# Memo: biaxial strain in the (0001) plane needed to reach a target mean nearest-neighbour distance for VSbS4 (P3m1)

Question: at which biaxial strain in the (0001) plane does the mean nearest-neighbour distance of VSbS4 (P3m1) reach 2.480 Å, within 0.001 Å? Calculations with PBE+D3(BJ) in VASP 6.6.1 are used to answer it. Runs are available only at -3, -2, -1 and 0 %.

At 0 %, the starting point, the result is 2.495 Å. Current result: too high. It is known that stretching a crystal usually moves its atoms apart. That points to -1 %, which gives 2.488 Å. A straight line through the last two runs reaches the target at about -2.1 %. The nearest available setting is -2 %, which gives 2.480 Å. That is within tolerance of the target, so the search stops here.